### Determination of the biaxial strain in the (0001) plane at which B2O3 (R-3c) attains a given band gap

For B2O3 (R-3c), the band gap depends on the biaxial strain in the (0001) plane. The aim is to find the setting that gives 5.151 eV within a tolerance of 0.020 eV, and r2SCAN+rVV10 calculations in VASP are used for this. It is assumed that runs are possible at 0, +1, +2 and +3 % and at no other settings.

At 0 %, the calculation yields 5.380 eV. The first run is made at an extreme setting and yields a value that is too high. The remaining settings all lie on one side of it, so +1 % is chosen next. The result is 5.266 eV. Drawing a straight line through the two most recent results places the target at about +2.0 %. The calculation is carried out at +2 %, the setting closest to this, giving 5.149 eV. This is within the tolerance, and the search is ended.